Determination of the pressure at which YTaPb2O6 (P4/mmm) attains a specified volume per atom

At which pressure does the volume per atom of YTaPb2O6 (P4/mmm) come to 13.94 Å³, to within 0.05 Å³? This is answered here by PBE calculations using VASP. Only the settings 0, 4, 8 and 12 GPa can be used for runs.

At 0 GPa, a value of 15.01 Å³ is obtained. Because pressure lowers the volume per atom, a value that is too high indicates on which side the search should continue. Accordingly, 8 GPa is tried next, and 14.27 Å³ is obtained.

The last two runs, joined by a straight line, put the target at roughly 11.6 GPa. The run is made at 12 GPa, the nearest available setting, and gives 13.97 Å³. Agreement with the target within the tolerance is reached, and the search is closed, three runs having been made.